**Searching crystals of space group P6_3/mmc that contain phosphorus for a target density of states near the Fermi level**

We are looking among 8 crystals of space group P6_3/mmc that contain phosphorus for one with a density of states near the Fermi level of 0.08 states/eV per atom, give or take 0.02 states/eV per atom. Candidates are calculated one by one with PBE in VASP 6.6.1. Earlier calculations give the following mean nearest-neighbour distance for each candidate.

| candidate | mean nearest-neighbour distance (Å) |
|---|---|
| TiP | 2.47 |
| NiMoP2 | 2.35 |
| BaCuP | 2.74 |
| Li2AgP | 2.52 |
| WP | 2.36 |
| P2Te | 2.34 |
| AlP | 2.36 |
| MgGa2P2 | 2.49 |

Within crystals of space group P6_3/mmc that contain phosphorus, the density of states near the Fermi level is mostly lower when the mean nearest-neighbour distance is larger, based on earlier results. We lean on that here.

First up is TiP, with a density of states near the Fermi level of 0.38 states/eV per atom.

The result is above target, so a larger mean nearest-neighbour distance is called for. Li2AgP has 2.52 Å and comes out at 0.07 states/eV per atom.

This crystal fits the requirement, which wraps up the search after two runs.